## Finding a target density of states near the Fermi level among crystals that contain niobium

Search among 12 crystals that contain niobium for a density of states near the Fermi level of 0.684 states/eV per atom, within 0.030 states/eV per atom. Each density of states near the Fermi level is calculated separately, with PBEsol in VASP. Each candidate has a known mean nearest-neighbour distance from earlier work. The values are these:

```
candidate           mean nearest-neighbour distance (Å)
Ti3Nb2Ru5 (P2/m)                                 2.6418
NbRuPb2O6 (I4/m)                                 2.1238
Nb3VWC5 (R3m)                                    2.1683
TaNbMo4 (F-43m)                                  2.7567
NbSn2BiO6 (P4/mmm)                               2.2089
NbMoO5 (Amm2)                                    1.8963
NbWCN (Pm)                                       1.9792
Sc2ZrNbAg4 (Pmm2)                                2.8826
ZrNb2MoN4 (P2/m)                                 2.1984
NbWMo2 (Imm2)                                    2.7297
HfNb3WC5 (R3m)                                   2.2135
HfNb2CN2 (Immm)                                  2.1954
```

Among crystals that contain niobium, earlier results link the two properties. When the mean nearest-neighbour distance is larger, the density of states near the Fermi level is mostly higher. The choice follows this.

For NbMoO5, the first candidate, the calculation gives 0.276 states/eV per atom. The value falls short. The choice moves to a larger mean nearest-neighbour distance: HfNb3WC5, at 2.2135 Å. It gives 0.306 states/eV per atom. Too low. Next comes a crystal with a larger mean nearest-neighbour distance, Ti3Nb2Ru5 (2.6418 Å). Result: 0.678 states/eV per atom. This crystal matches the target 0.684 states/eV per atom. The search stops after three runs.